Among 8 crystals that contain oxygen, I look for one with a minimum direct gap of 1.59 eV, allowing 0.09 eV either way. Each candidate is calculated separately with vdW-DF2 in SIESTA. The geometries were fixed in advance by a relaxation with PBE, and these calculations used them as they were.

The mean atomic mass of each candidate is already known and is listed below.

```
candidate  structure  mean atomic mass (u)
SiGeO4        C222_1                 27.45
AlGaIn2O6         R3                 42.23
ScNbO4         P-4m2                 33.64
CO2           P3_121                 14.67
GaInO3           R-3                 46.51
WSnO5         Pmn2_1                 54.65
SrMoO4        I4_1/a                 41.26
LaLu2BiO6      P-3m1                 79.38
```

Among crystals that contain oxygen, a higher mean atomic mass mostly goes with a smaller minimum direct gap, as earlier results show. This tells me which candidate to try. I start with AlGaIn2O6, whose minimum direct gap comes out as 2.02 eV. To bring the value down, I go to a crystal with a higher mean atomic mass: GaInO3 (46.51 u). It gives 1.57 eV. This is the crystal I was looking for, so the search ends here.